**Locating the strain along [0001] under uniaxial stress that sets the density of HfB2 (P6/mmm)**

We sought the strain along [0001] under uniaxial stress at which the density of HfB2 (P6/mmm) reaches 11.436 g/cm³, within 0.008 g/cm³, using PBEsol calculations in the unnamed plane-wave code. The accessible settings are restricted to -2.4, -1.6, -0.8 and 0 %.

A first calculation at -2.4 % yielded 11.547 g/cm³. So far the result is too high. It is known that stretching a crystal usually lowers its density. The search therefore moves to -0.8 %. There the value is 11.437 g/cm³. This meets the tolerance. In total, the search required two runs.